The question here is which share of Hf replaced by Zr brings the density of Hf4CN3 (R-3m) to 13.610 g/cm³, within 0.300 g/cm³. We answer it with r2SCAN calculations in VASP 6.6.1. Only 0, 37.5, 62.5, 87.5 and 100 % are available as settings for the runs.

At 87.5 %, the first calculation comes out at 7.829 g/cm³. That is too low, and a single run does not show which way to go, so the next run is at 100 %. It gives 7.051 g/cm³. Moving that way took the value away from the target. On the other side, at 62.5 %, the run gives 9.423 g/cm³. The value is heading toward the target but falls short, so we push on to 37.5 %, which gives 11.057 g/cm³. That step went the right way but not far enough, so the next run is at 0 %, further on. It gives 13.589 g/cm³. This is close enough to the target of 13.610 g/cm³, and the search stops.